## Screening crystals of space group P-4m2 for a target density

One of 13 crystals of space group P-4m2 is wanted with a density of 6.646 g/cm³, within 0.200 g/cm³. Candidates are calculated one at a time with PBEsol, using VASP. For every candidate, the mean atomic mass is known in advance and given in the following table.

| candidate | mean atomic mass (u) |
|---|---|
| RbInPbP2 | 93.89 |
| TiNbO4 | 34.13 |
| Mn3GaFe3As | 59.62 |
| Li2Mg2AsP | 28.06 |
| Al2TeC | 48.39 |
| Mg2Co3Cu3C2 | 44.01 |
| Si3Pb | 72.86 |
| SiPb3 | 162.42 |
| Si2GeC | 35.20 |
| GePb4C3 | 117.18 |
| W7Mo | 172.85 |
| MnCo4Ni3 | 58.34 |
| Be2Fe2CoNiSi2 | 37.94 |

Earlier results for crystals of space group P-4m2 offer a useful guide: among them, a higher mean atomic mass mostly goes with a higher density. That pattern shapes the choice of which candidate to try.

First in line is MnCo4Ni3, with a calculated density of 9.135 g/cm³. The value lies above the target. A lower mean atomic mass is needed, and TiNbO4, with 34.13 u, gives 5.638 g/cm³. A linear estimate places the target at a mean atomic mass of around 41.11 u, so the next candidate is Mg2Co3Cu3C2, whose mean atomic mass is 44.01 u. It gives 6.618 g/cm³. This time the result is 6.618 g/cm³, so Mg2Co3Cu3C2 meets the target after three runs.